The question here is at which pressure the band gap of Al6Sb2As3P (Cm) reaches 1.14 eV, within 0.02 eV. We answer it with HSE06@PBE calculations in GPAW 26.7.0. The structures used here were relaxed beforehand with PBE. The settings available for a run are 0, 2, 4 and 8 GPa, and nothing in between.

At 0 GPa, the first calculation comes out at 1.44 eV. With the first run at the end of the range already too high, every remaining candidate lies on one side. The workflow picks 4 GPa and obtains 1.27 eV.

A linear estimate from the last two runs suggests 7.1 GPa. The nearest setting on offer is 8 GPa, and it gives 1.13 eV. The result falls within the tolerance, which completes the search.